We determine the strain along [0001] under uniaxial stress for which the uniaxial stress of BaTiO3 (R3m) comes to 3.318 GPa, within 0.400 GPa, by a sequence of calculations with SevenNet-0 in SevenNet 0.13.0. At settings other than -3, -1.5, +1.5 and +3 %, no runs could be done.

At +3 %, the first calculation yields 4.670 GPa. The current result is too high, and more stretching needs more tensile stress. This fixes the side on which the next setting is chosen. At +1.5 % the calculation gives 2.474 GPa. The settings +1.5 % and +3 % are adjacent, and the target of 3.318 GPa lies between their results, but neither result falls within the tolerance. The closer of the two is +1.5 %, with 2.474 GPa. Linear interpolation between them reaches the target at about +2.1 %.